### On the dependence of the transverse strain of MgIn2S4 (P6_3mc) on strain along [1-100] under uniaxial stress

The aim is to find, by calculation with SevenNet-l3i5+D3(BJ) in SevenNet 0.13.0, the strain along [1-100] under uniaxial stress for which the transverse strain of MgIn2S4 (P6_3mc) equals 0.327 % within 0.040 %. Calculations are available at -1, -0.5, +0.5 and +1 % and at no other settings.

We begin at +0.5 %, where the calculation yields -0.212 %. So far the result is too low. It is known that a crystal that is stretched in one direction usually shrinks across it, and this points the search toward -0.5 %. The value there is 0.207 %. Fitting a straight line to the last two runs gives an estimate of about -0.79 % for the target. With -1 % as the nearest available setting, the result is 0.415 %. No available setting meets the target of 0.327 % within the tolerance. It lies between the results for -1 % and -0.5 %, which are neighbours, and the nearer one is -1 %, giving 0.415 %. Joining the two results by a straight line gives about -0.79 %.